We search 13 crystals of four elements for a mean nearest-neighbour distance of 1.95 Å, allowing 0.03 Å. One candidate at a time is calculated with PBE in VASP. Each candidate comes with its mean atomic mass, which is already known:

```
candidate           mean atomic mass (u)
Y6ScGaN8 (C2/m)                       48
AuSn2SbSe5 (P3m1)                    106
ZnBeCdS3 (P3m1)                       47
Na2V3MnO8 (R3)                        27
Lu2TaNbO8 (C2)                        63
ZrHfAlNi (F-43m)                      89
KTi2FeO6 (P4/mmm)                     29
MnFe2Ni7Pd2 (Pmm2)                    66
VPtIrRe (Pmm2)                       156
Ti2TaNbMo4 (P2/m)                     94
Zn3CdTe3S (Pmm2)                      90
Ca2ZrSnO6 (Fm-3m)                     39
Ba2TiRuO6 (P4/mmm)                    52
```

The choice of candidate rests on a trend from earlier results for crystals of four elements. Those with a higher mean atomic mass mostly show a larger mean nearest-neighbour distance. Starting with ZnBeCdS3, the mean nearest-neighbour distance comes out as 2.26 Å. Above the target: the next choice is Na2V3MnO8, with a lower mean atomic mass of 27 u, giving 1.98 Å. The match is within the tolerance, so the search over crystals is complete.